**Adjusting the pressure to obtain a chosen volume per atom for ZrHf3Si4 (Pmm2)**

This study searches for the pressure that brings the volume per atom of ZrHf3Si4 (Pmm2) to 16.11 Å³, to within 0.09 Å³, using MACE-MPA-0 calculations in MACE 0.3.16. Only the settings 0, 3, 6, 9 and 12 GPa were available for the runs.

The first run, at 0 GPa, gives 17.89 Å³.

At this point the result is too high. It is known that pressure lowers the volume per atom. This points the search toward 3 GPa, where the value is 17.45 Å³.

A straight line through the last two runs reaches the target at about 12.1 GPa. The nearest available setting is 12 GPa, which gives 16.16 Å³.

Since this falls within the tolerance, the search is finished.